We looked for the pressure at which NaAuBr2 (R-3m) has a lattice parameter a of 4.2135 Å, to within 0.0020 Å, using PBEsol in VASP 6.6.1. Runs were only possible at 0, 0.5, 1 and 2 GPa.

We started at 0 GPa, which gave 4.2257 Å. Because pressure usually shortens the lattice parameters and the last result was too high, the next setting followed directly: 1 GPa. Its run gave 4.2045 Å. A straight line through the last two runs reached the target at about 0.58 GPa. The nearest available setting was 0.5 GPa, which gave 4.2145 Å. This was close enough to 4.2135 Å, which ended the search after three runs.

The table below lists every run in the order it was carried out.

```
pressure (GPa)   a (Å)
0               4.2257
1               4.2045
0.5             4.2145
```